## Strain along [001] under uniaxial stress required for a target volume per atom of Ta3NbO10 (Pmm2)

The strain along [001] under uniaxial stress is sought at which Ta3NbO10 (Pmm2) has a volume per atom of 12.53 Å³ within 0.01 Å³. Each run is an r2SCAN calculation in VASP. Calculations are available only at 0, +1.5, +3 and +4.5 %.

The search begins at 0 %, giving 12.46 Å³.

The value so far is too low. Since stretching a crystal usually gives it more volume, the next setting is +1.5 %, which gives 12.52 Å³. The result is within the tolerance, so the search stops here, after two runs.